## Selecting a crystal by elastic constant C12 from crystals of space group P6/mmm that contain tin

Among 12 crystals of space group P6/mmm that contain tin, which one reaches an elastic constant C12 of 97 GPa within 2 GPa? PET-OMat-S calculations in UPET 0.3.1 test one candidate at a time. Each candidate's volume per atom, as found in earlier calculations, appears in the table below.

| candidate | volume per atom (Å³) |
|---|---|
| LaOs3Sn2 | 20.4 |
| LaRu3Sn2 | 20.3 |
| MgCo6Sn6 | 16.3 |
| FeNiSn2 | 17.8 |
| YRu3Sn2 | 19.7 |
| LaYCo6Sn4 | 17.9 |
| LuW6Sn6 | 19.9 |
| IrSn | 20.5 |
| HfMn6Ge2Sn4 | 16.1 |
| LaNi3Sn2 | 18.7 |
| CoSn | 17.1 |
| LaCu3Sn2 | 20.2 |

Earlier results for crystals of space group P6/mmm that contain tin show that those with a larger volume per atom mostly have a higher elastic constant C12. This guides the choice among the candidates.

The first candidate is FeNiSn2, with an elastic constant C12 of 81 GPa.

The value is too low. With a larger volume per atom of 18.7 Å³, LaNi3Sn2 is next and gives 69 GPa.

For LaNi3Sn2, the result moved the wrong way. The volume per atom is therefore not the only guide. To raise the result, a crystal with a larger volume per atom is taken: IrSn (20.5 Å³). Its result is 101 GPa.

By a linear estimate, the target lies at a volume per atom of about 20.3 Å³. The next candidate is LaRu3Sn2, nearest at 20.3 Å³, with a result of 97 GPa.

At 97 GPa, LaRu3Sn2 reaches the target of 97 GPa, after four runs.